Which share of Sr replaced by Ca gives SrSe (rock salt) a Debye temperature of 312.8 K, within 3.0 K? Runs with PBEsol in Quantum ESPRESSO settle it. Calculations can be done at 0, 25, 75 and 100 % and at no other setting.

The first run, at 100 %, gives 335.3 K. Starting at the extreme setting left a value that is too high. Every remaining setting lies on one side. The next run uses 25 % and gives 280.4 K. A straight line through the two latest runs points to about 69 %. The run at 75 %, closest to it, gives 313.7 K. That result is close enough to 312.8 K. The search stops after three runs.